## Choice of share of Ga replaced by Al for a target mean nearest-neighbour distance of Ga3InO6 (R3)

The aim is to find the share of Ga replaced by Al at which the mean nearest-neighbour distance of Ga3InO6 (R3) reaches 1.897 Å, within 0.003 Å. Calculations with PBEsol in VASP 6.6.1 are used. Results can be obtained for 0, 33.3, 66.7 and 100 %, but not for intermediate or other settings.

We start at 33.3 % and obtain 1.937 Å. The value is too high. With a single run the direction is unclear, so a second run is made at 66.7 %. It gives 1.911 Å.

A straight line through the last two runs reaches the target at about 85 %. The nearest available setting, 100 %, gives 1.898 Å. With the target of 1.897 Å met within tolerance, no further run is needed. The search took three runs.